The target is a volume per atom of 13.792 Å³, within 0.200 Å³. The candidates are 12 crystals that contain molybdenum. They are calculated one after the other with PET-OMAD-S in UPET. The mean atomic mass is known for every candidate. It is given below:

| candidate | structure | mean atomic mass (u) |
|---|---|---|
| TiRuMo2C2 | Imm2 | 60.81 |
| NbMo | R-3m | 94.43 |
| TaMoC2 | Imm2 | 75.23 |
| W3MoO12 | P4 | 52.47 |
| TiMo3N4 | P-6m2 | 48.97 |
| MoSiC2 | P-4m2 | 37.01 |
| TiNbMoSi6 | P2 | 45.03 |
| ZrMoN2 | P-3m1 | 53.80 |
| Ti2PtMoSi4 | Pm | 62.39 |
| W3Mo2 | C2/m | 148.68 |
| W2Mo | I4/mmm | 154.54 |
| Zr2HfMoSi4 | Pmmm | 71.15 |

For crystals that contain molybdenum, mean atomic mass and volume per atom mostly rise together in earlier results. A higher mean atomic mass thus points to a larger volume per atom. This rule is limited to crystals that contain molybdenum.

The first candidate is TiMo3N4. Its volume per atom comes out at 9.703 Å³.

The value falls short. A higher mean atomic mass should help, so W3Mo2 (148.68 u) is next. It gives 15.566 Å³.

Since the result is too high, the next choice is NbMo, with a lower mean atomic mass of 94.43 u. The calculation gives 16.813 Å³.

NbMo does not follow the rule of thumb. Its result lies further from the target. The mean atomic mass is clearly not the only factor, and the search goes on. Since the result is too high, the next choice is W3MoO12, with a lower mean atomic mass of 52.47 u. The calculation gives 13.630 Å³.

Its result meets the target of 13.792 Å³. This crystal is the answer.